Tuning the density of GaSb (zinc blende) by share of Ga replaced by Al

The density of GaSb (zinc blende) is to reach 4.07 g/cm³, within 0.06 g/cm³, by a suitable choice of share of Ga replaced by Al. Calculations with PET-OMat-S in UPET find it. We may compute the crystal at 0, 25, 50, 75 and 100 % and at no other setting.

The first run, at 0 %, gives 5.30 g/cm³. An end setting was used first and its value is too high. Only one side is left to search, and 25 % comes next, with 4.99 g/cm³. By a straight line through the last two runs, the target lies at about 99 %. Running 100 %, the closest available, yields 4.09 g/cm³. This matches 4.07 g/cm³ within the tolerance, which ends the search.